At what thickness of a film with (110) faces does CdTe (zinc blende) reach an electron affinity of 3.41 eV, to within 0.01 eV? Calculations with HSE06 in VASP 6.6.1 can settle this. The crystal structures were relaxed beforehand with LDA, not with the method used for these values. You can't pick an arbitrary value here. Runs are possible only at 4.5, 6.8, 9.1 and 11.4 Å.

Starting at 6.8 Å, the run gives 3.39 eV. Too low, but a single run doesn't show the trend. A second run at 11.4 Å gives 3.50 eV.

The target now lies between the results at 6.8 Å and 11.4 Å, so the next run is at 9.1 Å, in between. It gives 3.41 eV. That meets the target within the tolerance, and the search ends here.